Selecting from crystals that contain tin by density

The task is to find, among 12 crystals that contain tin, a crystal whose density is 6.258 g/cm³, within 0.200 g/cm³. Each candidate is calculated in turn with SevenNet-l3i5 as implemented in SevenNet. Each candidate's mean atomic mass is available beforehand and is shown below.

\begin{tabular}{lrr}
\hline
candidate & structure & mean atomic mass (u) \\
\hline
YbWSnO6 & P4mm & 64 \\
Pd3Sn & Fm-3m & 109 \\
SnPb4Se5 & R-3m & 134 \\
Sr2TiSnO6 & P4/mcc & 44 \\
Sr3Hf2SnO9 & P4/mmm & 59 \\
Sn2SeO3 & R-3m & 61 \\
SiGe2SnPb8 & I4/mmm & 162 \\
Rb2SnF6 & P-3m1 & 45 \\
CuAg2Sn3 & R-3c & 106 \\
Cd2Sn2C3 & R3m & 71 \\
Si3GeSn2 & I-4m2 & 66 \\
SnC & R3m & 65 \\
\hline
\end{tabular}

Among crystals that contain tin, a higher mean atomic mass has mostly gone together with a higher density in earlier results, and the choice of candidates is guided by this.

The first candidate is Rb2SnF6, with a density of 4.102 g/cm³. Since the result is too low, the next candidate should have a higher mean atomic mass. We choose CuAg2Sn3, with 106 u, and obtain 7.848 g/cm³. From the last two results, a linear estimate suggests a mean atomic mass of about 80 u. We therefore calculate Cd2Sn2C3, whose mean atomic mass of 71 u is the closest left, and obtain 6.966 g/cm³. With the result above the target, we continue with Sr3Hf2SnO9, whose mean atomic mass is lower at 59 u. It gives 6.927 g/cm³. The search ends here without a match for the target of 6.258 g/cm³. The results obtained so far, read alongside the guiding rule, indicate that the wanted crystal should have a mean atomic mass between 45 u and 59 u. No candidate that remains untried has a mean atomic mass in this interval. Of the crystals computed, Sr3Hf2SnO9 came closest, with a value of 6.927 g/cm³.